**A crystal with a set density among crystals of four elements**

This search looks for a density of 6.812 g/cm³, within 0.200 g/cm³, among 11 crystals of four elements, calculating one candidate at a time with PBEsol in GPAW. The mean atomic mass is already known for every candidate:

| candidate | structure | mean atomic mass (u) |
|---|---|---|
| ZrHfSn2O6 | R3m | 60.31 |
| SrLuCuS3 | Cmcm | 70.39 |
| ScTaCd2O6 | P4/mmm | 54.67 |
| ZrTiNb2Si4 | Pmm2 | 54.66 |
| Ta2ReMoP4 | Pmm2 | 95.99 |
| Al4P2TeSe | Fmm2 | 47.06 |
| Al2GaAsP2 | P3m1 | 43.43 |
| BaAuSi2Ge | I4mm | 92.62 |
| Rb2BiAsO6 | Fm-3m | 55.08 |
| Ti2Nb2Si3Ge | Pmm2 | 54.80 |
| Mg3SbAsP4 | P-43m | 43.72 |

Among crystals of four elements, earlier results link a higher mean atomic mass to a higher density in most cases. The search uses this.

First calculated is BaAuSi2Ge: 7.324 g/cm³.

Since the result lies above the target, ZrHfSn2O6 comes next, with a lower mean atomic mass of 60.31 u. Its value is 7.001 g/cm³.

This crystal fits the target, and no further candidates are needed.